The question is which of 10 crystals of space group R-3m has a mean nearest-neighbour distance of 2.3979 Å, within 0.0300 Å. It is answered by calculating the mean nearest-neighbour distance of the candidates one by one, with SevenNet-l3i5+D3(BJ) in SevenNet 0.13.0. Each candidate has a known mean atomic mass, and these values are listed in the following table.

| candidate | mean atomic mass (u) |
|---|---|
| Hf2Ti3O10 | 44.04 |
| Sr3Nb2O8 | 44.36 |
| ScAgO2 | 46.21 |
| YSc4N5 | 33.88 |
| Mg3ZnO4 | 25.29 |
| Al4C3 | 20.57 |
| MnBi2Te4 | 140.47 |
| Nb3Br8 | 83.45 |
| Y3InN4 | 54.70 |
| RbNaI2O8 | 40.85 |

For crystals of space group R-3m, the mean atomic mass and the mean nearest-neighbour distance have mostly risen together in earlier results: a higher mean atomic mass went with a larger mean nearest-neighbour distance. The next candidate is chosen on this basis.

1. The search is started with MnBi2Te4. Its mean nearest-neighbour distance comes out as 2.9628 Å.
2. The value is too high. The next candidate is therefore Nb3Br8, whose mean atomic mass of 83.45 u is lower, and 2.6311 Å is found for it.
3. A linear estimate from the last two results gives a mean atomic mass of about 43.36 u for the target. Among those left, Hf2Ti3O10 is nearest with 44.04 u. It gives 2.0690 Å.
4. A straight line through the last two results puts the target at a mean atomic mass of about 67.10 u. Of the remaining candidates, Y3InN4 comes nearest, with 54.70 u, and gives 2.4063 Å.

The target, 2.3979 Å, is met within the tolerance, so the search ends with this crystal after four runs.